## Setting the share of Ce replaced by Hf so that CeO2 (fluorite) has the required refractive index

Find the share of Ce replaced by Hf that brings the refractive index of CeO2 (fluorite) to 2.78 within 0.02. Calculations use PBE in VASP. The available settings are 0, 25, 50, 75 and 100 %. Runs cannot be performed anywhere else.

Starting at 100 %, the calculation gives 2.29. Since the first run was already at an end of the range and came out too low, all remaining settings lie on one side. 75 % is next and gives 2.44. A straight line through the last two runs reaches the target at about 18 %. The nearest available setting is 25 %, which gives 2.72. Right direction, but not far enough. The next run, at 0 %, gives 2.82. The target of 2.78 falls between the results for 0 % and 25 %, which are adjacent settings, yet neither result is within the tolerance. We therefore report the closest, 0 %, at 2.82. Linear interpolation between the two places the target at roughly 10 %.